Aim: find which of 9 crystals that contain sulfur reaches an elastic constant C33 of 294.57 GPa, give or take 4.00 GPa. Method r2SCAN, program GPAW, one crystal at a time.

Table of volume per atom for the candidates, taken from earlier calculations:

| candidate | volume per atom (Å³) |
|---|---|
| TaS (I4_1md) | 15.4 |
| MgSnPbS3 (P3m1) | 23.0 |
| Cd2HgTe2S (P3m1) | 31.8 |
| CsLiS (P6_3/mmc) | 27.9 |
| Zn2Cd2SeS3 (P3m1) | 23.0 |
| GeS2 (I-42d) | 24.2 |
| Hg3Se2S (I-4m2) | 28.6 |
| GaInAg2S4 (I-42m) | 23.1 |
| Be2GaCuS4 (I-42m) | 16.6 |

Earlier results for crystals that contain sulfur show that those with a larger volume per atom mostly have a lower elastic constant C33. I use this to choose the next candidate.

I begin with Cd2HgTe2S and get 74.58 GPa.

The result is too low. Next is Be2GaCuS4, with a volume per atom of 16.6 Å³, which is smaller. It gives 143.02 GPa.

Since the value is too low, I pick TaS, whose volume per atom is smaller at 15.4 Å³. Result: 296.63 GPa.

This is the crystal I was looking for, and the search ends after three runs.